## Setting the density of ScAlIn2N4 (Pm) through the biaxial strain in the (100) plane

Calculations with PET-OMAD-S in UPET are used to find the biaxial strain in the (100) plane that brings the density of ScAlIn2N4 (Pm) to 5.22 g/cm³, within 0.01 g/cm³. Calculations are available only at the following settings: 0, +1, +2 and +3 %.

The run at 0 % comes first and gives 5.37 g/cm³.

The value so far is too high. Since stretching a crystal usually lowers its density, the next run uses +2 %, which gives 5.24 g/cm³.

The last step went the right way but not far enough, so the next run is at +3 %. It gives 5.17 g/cm³.

Neither +2 % nor +3 % gives a result within the tolerance, although the target of 5.22 g/cm³ lies between their results and no setting exists between them. The closer of the two is +2 %, with 5.24 g/cm³. Linear interpolation puts the target near +2.3 %.